For WSiO5 (I4mm), we want a density of 4.84 g/cm³ (within 0.03 g/cm³) and ask which pressure gives it. Calculations with PBEsol in GPAW were used to find out. Our choice was restricted to the settings we could actually run, which were 0, 5, 10, 15 and 20 GPa.

We started at 15 GPa and got 5.10 g/cm³. So far the value is too high. We know that pressure raises the density, so the next step was 10 GPa, which gave 4.96 g/cm³.

A linear estimate based on the last two runs gives about 5.7 GPa. We ran 5 GPa, as close to that as possible, and obtained 4.82 g/cm³. That is within the tolerance, so the search stops here.